### Searching crystals that contain selenium for a target longitudinal speed of sound

This search looks among 12 crystals that contain selenium for one whose longitudinal speed of sound equals 2.966 km/s, within 0.080 km/s. Candidates are calculated one after the other with SevenNet-0 in SevenNet.

The search is guided by the mean atomic mass, which is known for each candidate and listed here.

| candidate | structure | mean atomic mass (u) |
|---|---|---|
| SnPb2SeS2 | Cm | 113 |
| CdPb5Se6 | C2/m | 135 |
| Mg2SeS | R-3m | 40 |
| Li3LaSeC | P3m1 | 42 |
| MgZnSe2 | R3m | 62 |
| NaY3TeSeS3 | P-6 | 66 |
| Cd4Hg4SeS7 | Pm | 97 |
| ZrHf3Se8 | Pmm2 | 105 |
| LiGaSe2 | I-42d | 59 |
| Zr4Se3S5 | Cm | 64 |
| Ge3Se4O2 | P1 | 63 |
| In2TeSe | P4/mmm | 109 |

The choice of candidates is guided by earlier results for crystals that contain selenium: there, a higher mean atomic mass mostly comes with a lower longitudinal speed of sound.

The first candidate is Cd4Hg4SeS7, with a calculated longitudinal speed of sound of 3.331 km/s. Since the value is too high, a candidate with a higher mean atomic mass is chosen next. This is SnPb2SeS2, whose mean atomic mass is 113 u, and its result is 2.917 km/s. At 2.917 km/s, the value for SnPb2SeS2 is within the tolerance. The search is complete after two runs.